Debye temperature as a selection criterion for crystals that contain nitrogen

A Debye temperature of 924.6 K, within 10.0 K, is the target of this search among 13 crystals that contain nitrogen. For each candidate, the Debye temperature is obtained from a separate PET-OMat-S calculation in UPET.

The following table gives the known mean atomic mass of every candidate.

```
candidate     structure  mean atomic mass (u)
Ta5MoN6           P-6m2                    90
ZrHf2TiN4            Cm                    69
Ga4InN5            R-3m                    46
TiMoN            I4_1md                    53
ZrTiRuN3           P3m1                    47
ScAl2InN4          P3m1                    34
HfWN2             P-3m1                    98
Hf3Si3N8           R-3m                    52
Sc3Al4GaN8         R-3m                    27
Zn4SiGe2SnN8         P1                    42
ZnGa2SnN4         I-42m                    47
Si3N4            P6_3/m                    20
YSc2AlN4         I4/mmm                    33
```

Candidates are selected using a trend found in earlier results for crystals that contain nitrogen: those with a higher mean atomic mass mostly have a lower Debye temperature.

1. For ZnGa2SnN4, the first candidate, the calculated Debye temperature is 522.7 K.
2. The last result falls short of the target. A candidate with a lower mean atomic mass is therefore calculated: Si3N4 (20 u), which yields 925.4 K.

The target is thereby met within the tolerance, and this crystal is taken as the one looked for.